### Search among crystals of space group Pm-3m for a given longitudinal speed of sound

Question: which of 14 crystals of space group Pm-3m has a longitudinal speed of sound of 6.733 km/s, within 0.200 km/s? The longitudinal speed of sound is calculated with PBE in VASP, one candidate at a time.

Earlier calculations give the following values of the mean nearest-neighbour distance for the candidates.

```
candidate  mean nearest-neighbour distance (Å)
Mg8Si3Ge                                2.7577
ZrHf3N4                                 2.2751
K8Se3S                                  3.2960
GePb3Se4                                3.0543
Rb8SeS3                                 3.4139
Ba3CaH8                                 2.5486
SrB6                                    1.9033
ZnCd3O4                                 2.3484
Mg3ZnO4                                 2.1364
Zr3HfN4                                 2.2906
Ge                                      2.7107
MgZn3O4                                 2.1591
BaSr3S4                                 3.0886
YIn3N4                                  2.3853
```

Trend for crystals of space group Pm-3m from earlier results: larger mean nearest-neighbour distance, mostly lower longitudinal speed of sound. The search follows this trend.

Starting with YIn3N4 gives 6.120 km/s.

Since the result falls short of the target, the search turns to ZrHf3N4, whose mean nearest-neighbour distance is smaller, at 2.2751 Å. Its result is 6.270 km/s.

By a linear estimate, the target corresponds to a mean nearest-neighbour distance of roughly 1.9349 Å. Of those left, SrB6, at 1.9033 Å, is the closest and yields 9.283 km/s.

A straight line through the last two results puts the target at a mean nearest-neighbour distance of about 2.2180 Å. Of the remaining candidates, MgZn3O4 comes nearest (2.1591 Å). It gives 6.680 km/s.

This meets the target within the tolerance, and the search among the crystals ends here.